This search looks for the strain along [001] under uniaxial stress giving Cs2SnPbBr6 (Fm-3m) a mean nearest-neighbour distance of 3.1356 Å, with a tolerance of 0.0008 Å. Each run is a PBEsol calculation in GPAW. We can run at -0.8, 0, +0.8 and +1.6 % and at no other settings.

At 0 % the calculation returns 3.1304 Å. Current result too low. Physically, stretching a crystal usually moves its atoms apart. That points towards +1.6 %, which returns 3.1351 Å. This meets the target of 3.1356 Å to within the tolerance, and the search ends.